The question is at which biaxial strain in the (0001) plane the volume per atom of CsRbCl2 (P-3m1) reaches 39.004 Å³, within 0.070 Å³. Calculations with vdW-DF-cx in SIESTA answer it. The calculations cover only the settings 0, +1, +2 and +3 %.

Starting at +1 %, the value is 38.532 Å³.

So far the value is too low. It is known that stretching a crystal usually gives it more volume. The search therefore moves to +3 %, which gives 39.531 Å³.

By a linear estimate from the last two runs, the target lies at about +1.9 %. The next run is at +2 %, the closest setting. It gives 39.033 Å³.

The result is close enough to the target. The search took three runs.